This search goes through 12 crystals of four elements, calculating the formation energy of each in turn with RPBE in SIESTA 5.4.2, until one reaches -1.0188 eV/atom within 0.1000 eV/atom. Known values of mean atomic mass for the candidates are as follows.

| candidate | structure | mean atomic mass (u) |
|---|---|---|
| ZnBe3Se3S | R3m | 45.2 |
| TiCuPtW | P4mm | 122.6 |
| Y2HfSiO7 | Cm | 45.1 |
| HfTiMoN3 | P3m1 | 60.7 |
| MgCd3Se2S2 | P3m1 | 72.9 |
| La2FeBiO6 | P-6m2 | 63.9 |
| Sr2ZrTiO6 | P4/mmm | 41.0 |
| CsLaNF | R3m | 76.2 |
| CoNiSiGe | Pm | 54.6 |
| Mg2ZrTiO6 | Amm2 | 28.4 |
| TaPb2BiS6 | C2/m | 99.7 |
| LaAlAu3Ge | P2/m | 138.2 |

Guiding the choice is a trend from earlier results for crystals of four elements: those with a higher mean atomic mass mostly have a higher formation energy.

With Y2HfSiO7 as the starting point, the result is -3.2645 eV/atom.

That is too low, so a crystal with a higher mean atomic mass is next: TiCuPtW, whose mean atomic mass is 122.6 u. It gives -0.1638 eV/atom.

From the last two results, a straight line points to a mean atomic mass near 101.2 u. Running TaPb2BiS6, at 99.7 u, gives -0.6087 eV/atom.

Linear estimate: a mean atomic mass near 78.6 u. The closest remaining candidate is CsLaNF at 76.2 u, which yields -1.9263 eV/atom.

Outcome: no crystal found. The results and the guiding rule point to a mean atomic mass between 76.2 u and 99.7 u for the wanted crystal, with -1.0188 eV/atom as the aim, yet no untried candidate lies in that interval. Runs made: four runs. Closest result: -0.6087 eV/atom, for TaPb2BiS6.